This report tracks a search for the biaxial strain in the (0001) plane that brings the volume per atom of ZrSe2 (CdI2 type) to 23.876 Å³ within 0.050 Å³, using SevenNet-0+D3(BJ) in SevenNet. Only the settings -2.25, -1.5, -0.75 and 0 % are available for runs.

We start at 0 % and obtain 24.238 Å³. The value so far is too high. Since stretching a crystal usually gives it more volume, the next run used −0.75 %, which gave 24.009 Å³. A straight line through the last two runs reaches the target at about −1.19 %. The nearest available setting, −1.5 %, gives 23.784 Å³. The target of 23.876 Å³ lies between the results for −1.5 % and −0.75 %, which are neighbouring settings, but neither result is within tolerance. The closest is −1.5 %, with 23.784 Å³. A straight line between the two results reaches the target at about −1.19 %.